**Search for the biaxial strain in the (0001) plane at which ZrHf2SeS5 (P3m1) reaches a given band gap**

Task: find the biaxial strain in the (0001) plane at which the band gap of ZrHf2SeS5 (P3m1) reaches 0.26 eV, within 0.02 eV. Each run calculates the band gap with PBE+D3(BJ) in GPAW 26.7.0. Calculations can be run at -0.75, 0, +0.75 and +1.5 % and at no other settings.

Run 1 at 0 %: 0.38 eV.

The value is too high. With only one run the direction is unknown, so the next run probes +1.5 % and gives 0.60 eV.

A straight line through the last two runs reaches the target at about -0.82 %. The nearest available setting, -0.75 %, gives 0.26 eV.

This is within the tolerance, so the search ends.